Using PBE in VASP, I searched for the share of N replaced by C that brings the lattice parameter c of InN (wurtzite) to 5.839 Å, within 0.006 Å. The settings are limited to 0, 5.56, 12.5 and 25 %, so any run has to use one of them.

My first run was at 5.56 %. It gave 5.817 Å. The result lies below the target, but one run says nothing about the direction, so I added a run at 12.5 %. That gave 5.839 Å. Since this lies within the tolerance, no further runs were needed. The search took two runs in total.